Of 13 cadmium vacancies, one was sought with a defect formation energy of 1.43 eV, within 0.10 eV. The defect formation energy was calculated candidate by candidate, using MACE-MPA-0+D3(BJ) in MACE.

Values of outward shift of the neighbours from earlier calculations, one per candidate:

| candidate | crystal structure | defect | mean outward shift of neighbours (Å) |
|---|---|---|---|
| CdTe | zinc blende | Cd vacancy, cell of 31 atoms | -0.296 |
| Ga2CdO4 | spinel | Cd vacancy, cell of 27 atoms | -0.004 |
| HgCdTe2 | Cm | Cd vacancy (site 1 of 3), cell of 35 atoms | -0.289 |
| CdSnAs2 | I-42d | Cd vacancy, cell of 31 atoms | -0.377 |
| Cd2TeSe | R3m | Cd vacancy (next to 1 Se and 3 Te), cell of 31 atoms | -0.317 |
| Cd6TeS5 | P3m1 | Cd vacancy (site 3 of 6), cell of 35 atoms | -0.199 |
| Zn3Cd2PbSe6 | Cm | Cd vacancy (site 1 of 2), cell of 35 atoms | -0.293 |
| MgCdTe2 | P3m1 | Cd vacancy, cell of 35 atoms | -0.254 |
| CdO | wurtzite | Cd vacancy, cell of 35 atoms | 0.258 |
| MgZnCdO3 | P3m1 | Cd vacancy, cell of 23 atoms | 0.074 |
| ZnCd5Se5S | Pm | Cd vacancy (site 5 of 5), cell of 23 atoms | -0.221 |
| Cd2SnO4 | spinel | Cd vacancy, cell of 27 atoms | 0.081 |
| CdGeH2O4 | Pm | Cd vacancy, cell of 31 atoms | -0.112 |

For cadmium vacancies, earlier results showed outward shift of the neighbours and defect formation energy rising together: where the outward shift of the neighbours was larger, the defect formation energy was mostly higher as well. The candidates were chosen accordingly.

First candidate: the Cd vacancy in CdGeH2O4. Its defect formation energy came out as 3.94 eV. To bring the value down toward the target, a smaller outward shift of the neighbours was tried: the Cd vacancy in CdSnAs2, at -0.377 Å, which gave 0.98 eV. Fitting a straight line to the last two results pointed to an outward shift of the neighbours of about -0.337 Å. Next was the Cd vacancy in Cd2TeSe, with -0.317 Å, the nearest available. Result: 1.48 eV. That matched the target of 1.43 eV within the tolerance, and the search among crystals stopped here.